Finding the share of Ga replaced by Al at which Ga3InSbAs3 (Cm) reaches a target maximum zone-centre vibration frequency

Which share of Ga replaced by Al gives Ga3InSbAs3 (Cm) a maximum zone-centre vibration frequency of 238.2 cm⁻¹? We accept results within 5.0 cm⁻¹. The calculations use MACE with MACE-MPA-0. Only a fixed set of settings can be used. These are 0, 33.3, 66.7 and 100 %.

We start at 33.3 %. The result is 330.1 cm⁻¹. This lies above the target. A second run at 66.7 % shows the direction. It gives 333.3 cm⁻¹. We moved the wrong way. At 0 %, on the other side, we get 237.1 cm⁻¹. This meets the target. The search is over after three runs. By interpolation, the setting for exactly 238.2 cm⁻¹ is about 0.4 %.